# Screening of crystals of two elements for a target density

Which of 11 crystals of two elements has a density of 3.4 g/cm³, within 0.4 g/cm³, is determined by calculating the density for one candidate at a time with RPBE+D3(BJ) in VASP.

Values of mean atomic mass, already known, are tabulated for the candidates below.

```
candidate,mean atomic mass (u)
CdS (zinc blende),72.2
AlN (rock salt),20.5
BAs (zinc blende),42.9
HfO2 (Pca2_1),70.2
WC (WC type),97.9
ScF3 (ReO3 type),25.5
CaCl2 (rutile),37.0
NiO (rock salt),37.3
Al2O3 (Pnnm),20.4
Al2O3 (R-3c),20.4
MgO2 (Pa-3),18.8
```

Earlier results for crystals of two elements show that those with a higher mean atomic mass mostly have a higher density. For crystals of two elements, this is used to guide the choice. The search starts with Al2O3 (R-3c), which gives 4.1 g/cm³. As the last value lies above the target, MgO2, with a lower mean atomic mass of 18.8 u, follows. It yields 3.5 g/cm³. The crystal sought is thereby found, and no further candidates are examined.